We searched among 14 crystals of three elements for one with a longitudinal speed of sound of 7.378 km/s, within 0.100 km/s, calculating the longitudinal speed of sound with MACE-MPA-0 in MACE for one candidate at a time.

For each candidate, the mean nearest-neighbour distance obtained in earlier calculations is given in the table below.

```
candidate	structure	mean nearest-neighbour distance (Å)
Ce2CuO4	I4/mmm	2.1981
Mg2Cu3O5	R3m	1.9714
Al2TeS	P4/mmm	2.7792
YAlO3	R-3	1.9861
Be3CoO4	Amm2	1.6577
Y2ZnO4	R3m	2.1236
GdGa3O6	Cm	1.9198
Li2CS3	P6_3/mcm	2.0214
ZrVAl6	P4/mmm	2.7517
TaSi3C4	P3m1	1.9381
Si4SnC5	I-4m2	1.9335
TiMoC	P3m1	2.1155
In2CN	R-3m	2.3739
HfPbO3	cubic perovskite	2.2512
```

Earlier results for crystals of three elements link a larger mean nearest-neighbour distance to a lower longitudinal speed of sound in most cases, and this tendency served as a guide in choosing among them.

The first candidate, Si4SnC5, gives a longitudinal speed of sound of 9.263 km/s. The value exceeds the target, and we therefore selected In2CN, whose mean nearest-neighbour distance of 2.3739 Å is larger. Its calculation gives 4.700 km/s. A straight line through the last two results puts the target at a mean nearest-neighbour distance of about 2.1154 Å. Of the candidates left, TiMoC comes nearest, with 2.1155 Å. It gives 7.319 km/s. This crystal is therefore the one sought, and the search ended after three runs.